My question here is which of 9 crystals that contain germanium reaches a band gap of 2.94 eV, with a tolerance of 0.10 eV. I answered it by calculating candidates one after another with LDA in SIESTA. Before these calculations, I relaxed the structures with a different method, PBE. The table below gives the mean atomic mass of every candidate, which was known before the search began.

| candidate | structure | mean atomic mass (u) |
|---|---|---|
| Ni2Ge | P6_3/mmc | 63 |
| Hf2SiGeO8 | Pmmm | 49 |
| MgGeO2 | Cmc2_1 | 32 |
| Ta2Si3Ge3C2 | R3m | 69 |
| SiGe9 | R3m | 68 |
| Si6GeSnO16 | C2/m | 26 |
| Ge4Se5S3 | C2 | 65 |
| Hf3Ge3N8 | P-6 | 62 |
| GeCO4 | Cc | 25 |

For crystals that contain germanium, previous results indicate that the band gap is mostly smaller when the mean atomic mass is higher. This tells me which candidate to take next. The first candidate is SiGe9, with a band gap of 0.00 eV. The result is below the target. Moving to a lower mean atomic mass, I took GeCO4, at 25 u, which gives 3.36 eV. A straight line through the last two results puts the target at a mean atomic mass of about 30 u. Of the remaining candidates, MgGeO2 comes nearest, at 32 u, and it gives 1.73 eV. The straight line through the previous two points meets the target at a mean atomic mass near 27 u. I chose Si6GeSnO16, at 26 u, as the nearest remaining candidate and found 2.91 eV. This is the crystal I was looking for, so the search ends here, after four runs.